For PdTe (NiAs type), the question is which share of Pd replaced by Bi gives a lattice parameter c of 5.6561 Å within 0.0040 Å. It is answered with PBEsol calculations, run in the unnamed code. The choice is limited to 0, 4.17, 6.25 and 12.5 %, since these are the only settings at which runs can be made.

At 12.5 %, the first run yields 5.7021 Å. The first run used a setting at one end of the available range, and its result was too high. Only settings on one side of it remain, so the next run uses 4.17 %, which gives 5.6559 Å. The result lies within the tolerance, and the search stops here.